At which strain along [1-100] under uniaxial stress does the volume per atom of ZnS (P3m1) reach 19.427 Å³, within 0.009 Å³? This section answers the question with PBEsol calculations in VASP. Calculations are available only at 0, +0.8, +1.6 and +2.4 %.

Beginning at +0.8 %, the calculation returns 19.334 Å³.
It is known that stretching a crystal usually gives it more volume. Given a result that is too low, the search continued with +2.4 %, which gave 19.422 Å³.
This lies within the tolerance, and the search ends after two runs.